We want to find the pressure that brings the band gap of CeO2 (CdI2 type) to 2.30 eV, give or take 0.02 eV, using PBE+D3(BJ) in the unnamed plane-wave code. Runs can be done at -1, 0, 0.3, 0.7, 1.5, 3, 5, 7.5 and 10 GPa, but not at any setting in between or beyond.

At 0 GPa, the first result is 2.23 eV. Since the result is too low and the direction is not yet known, we make a second run at 0.7 GPa. The result is 2.20 eV.

Drawing a straight line through the last two points puts the target near -1.63 GPa, so we run at -1 GPa, the closest setting available, and get 2.29 eV. That falls close enough to 2.30 eV, and the search is done.